14 crystals of space group P-4m2 are candidates. Target maximum zone-centre phonon frequency without LO shift: 105.63 cm⁻¹, within 20.00 cm⁻¹. Each is calculated in turn with MACE-MPA-0 in MACE. The table gives the mean nearest-neighbour distance of each candidate, taken from earlier calculations.

| candidate | mean nearest-neighbour distance (Å) |
|---|---|
| Cr3Fe3Ni2P2 | 2.34 |
| Ba3La2Bi3 | 3.51 |
| Fe3Co3PtW | 2.56 |
| Co4Ni3Mo | 2.50 |
| ZrHfSn2O8 | 2.08 |
| ScZnTlC2 | 2.30 |
| Cs2K3CuTeO2 | 2.62 |
| Zr2TiNbO8 | 2.03 |
| GaAlAs2 | 2.48 |
| RbCaInP2 | 2.89 |
| Zn2SeO | 2.20 |
| InCuH2O2 | 1.49 |
| Al2Ni2CuPt | 2.45 |
| Mn2Au3Ir3 | 2.75 |

For crystals of space group P-4m2, earlier results link a larger mean nearest-neighbour distance mostly to a lower maximum zone-centre phonon frequency without LO shift, which guides the next choice.

First candidate: Al2Ni2CuPt, maximum zone-centre phonon frequency without LO shift 363.27 cm⁻¹. The result is too high, so Cs2K3CuTeO2 follows, its mean nearest-neighbour distance larger at 2.62 Å. Result 599.61 cm⁻¹. Against the rule of thumb, Cs2K3CuTeO2 lies further from the target. Mean nearest-neighbour distance is not the whole story. Continuing. To bring the result down, Mn2Au3Ir3 was tried, having a larger mean nearest-neighbour distance of 2.75 Å. It gives 209.40 cm⁻¹. Linear estimate from the last two results: mean nearest-neighbour distance about 2.78 Å. Closest remaining is RbCaInP2, at 2.89 Å, giving 271.38 cm⁻¹. The result for RbCaInP2 goes the wrong way. Mean nearest-neighbour distance does not decide everything. Search goes on. To bring the result down, Ba3La2Bi3 was tried, having a larger mean nearest-neighbour distance of 3.51 Å. It gives 98.40 cm⁻¹. That meets the target. The search ends with this crystal after five runs.